Locating the strain along [100] under uniaxial stress at which CoCu2Mo (Amm2) attains a prescribed mean nearest-neighbour distance

Calculations with SevenNet-0 in SevenNet are used to determine the strain along [100] under uniaxial stress at which CoCu2Mo (Amm2) attains a mean nearest-neighbour distance of 2.541 Å, to within 0.001 Å. The calculations, however, can be carried out only at the settings 0, +1, +2 and +3 %, and the answer must therefore be sought among these values.

At 0 %, the starting point, the result is 2.550 Å. The search began at an end of the available settings, where the result proved too high. With every remaining option on the opposite side, the natural next step was +1 %, and it produced 2.547 Å. A straight line through the last two runs reaches the target at about +3.0 %. The nearest available setting is +3 %, which gives 2.541 Å. With this value inside the tolerance, the search comes to an end.